Finding the number of layers that gives SnS2 (P6_3mc) the wanted band gap

I want to know at what number of layers the band gap of SnS2 (P6_3mc) comes to 1.15 eV, within 0.02 eV, and I determine this from LDA calculations run in GPAW 26.7.0. The crystal structures were relaxed beforehand with PBE+D3(BJ). Only the following settings can be run: 1, 2, 3 and 4 layers.

Starting point: 1 layer, with a result of 1.40 eV. The first run was at the end of the setting range, and its value was too high. With only one direction left, I moved to 3 layers, which gave 1.16 eV. That is within tolerance, so I stopped there.